## Finding the biaxial strain in the (001) plane that gives Ge4Se3S (Pm) the wanted density

For Ge4Se3S (Pm), we search for the biaxial strain in the (001) plane that gives a density of 5.14 g/cm³ within 0.01 g/cm³, calculating each setting with rev-vdW-DF2 in VASP. Keep in mind that calculations are available only at -1, 0, +1 and +2 %, so the answer has to be one of these settings.

The calculation at +1 % comes out at 4.98 g/cm³. So far the result is too low. Recall that stretching a crystal usually lowers its density. Following that, we try -1 % next and obtain 5.14 g/cm³. That is close enough to the target of 5.14 g/cm³, and the search ends after two runs.